For MgZnO2 (P3m1), the pressure is sought at which its minimum direct gap comes to 2.209 eV, within 0.007 eV, by means of PBEsol+U calculations performed with Quantum ESPRESSO 7.5. Calculations are available only at 0, 1.5, 3 and 6 GPa, so the answer can be given only in terms of these settings.

The first run, at 6 GPa, gives 2.283 eV. The opening run used a setting at the limit of the range, and its value turned out to be too high. This left only one side of the range open, so the search moved on to 3 GPa, where the value was 2.214 eV. This falls within the tolerance around the target of 2.209 eV, so the search closes after two runs.